Goal: find, among 16 crystals of space group R3m, a crystal whose volume per atom is 25.381 Å³ give or take 0.800 Å³. Method: r2SCAN, code: VASP 6.6.1, one crystal per run. Below is the mean atomic mass of each candidate, known before the search starts.

| candidate | mean atomic mass (u) |
|---|---|
| ZrHf2N2 | 95.24 |
| Ti2Mo2C3 | 46.24 |
| ZrHf2Ti2N5 | 61.40 |
| GaInCdO4 | 51.56 |
| AlInAs2 | 72.91 |
| ZrHfN2 | 74.43 |
| SnPbTe2 | 145.28 |
| ZnCd4Se2S3 | 76.91 |
| Si12GeSn | 37.74 |
| Cd2SnPb2Te5 | 139.59 |
| ZrSi4C5 | 26.36 |
| VWCS | 69.71 |
| AlCuSeS | 50.39 |
| MgCdSe2 | 73.66 |
| ZnAlAsS | 49.84 |
| TiVSi | 42.30 |

For crystals of space group R3m, earlier results show a volume per atom that is mostly larger where the mean atomic mass is higher. We let this guide which candidate to try. We begin with AlCuSeS and obtain 20.170 Å³. Below target, so we go to AlInAs2, whose mean atomic mass is higher at 72.91 u. Result: 25.545 Å³. This is within the tolerance, so the search ends with this crystal after two runs.